The band gap of crystals that contain titanium: finding a match to a target

Among 10 crystals that contain titanium, one with a band gap of 2.44 eV, within 0.10 eV, is sought. Candidates are calculated one at a time with PBE in CP2K. Before these calculations, all structures had been relaxed with LDA.

The mean atomic mass of each candidate is already known:

| candidate | structure | mean atomic mass (u) |
|---|---|---|
| Hf3TiSi2C6 | P31m | 59.3 |
| TiVPb2S6 | Pmm2 | 70.6 |
| HfTiSi3Ge | C2 | 63.9 |
| SrTiSnPbO6 | Pmm2 | 55.7 |
| HfTi2Fe | P4/mmm | 82.5 |
| BaTiO3 | cubic perovskite | 46.6 |
| ZrTiPb2O6 | P4/mmm | 64.9 |
| MgTi2O5 | Cmcm | 25.0 |
| HfTiN2 | P-6m2 | 63.6 |
| Hf3TiO8 | I-42m | 59.3 |

Earlier results for crystals that contain titanium show that those with a higher mean atomic mass mostly have lower values of band gap. This guides the choice.

1. The first candidate is HfTiN2, with a band gap of 0.00 eV.
2. Too low. Moving to a lower mean atomic mass, the next candidate is MgTi2O5 (25.0 u), which yields 2.88 eV.
3. This is above the target. A candidate with a higher mean atomic mass should help, and BaTiO3 has one, at 46.6 u. Its result is 1.86 eV.

No untried candidate has a mean atomic mass between 25.0 u and 46.6 u, the range indicated by the results and the search rule. The search therefore ends without a hit. Of the crystals tried, MgTi2O5 came closest, at 2.88 eV.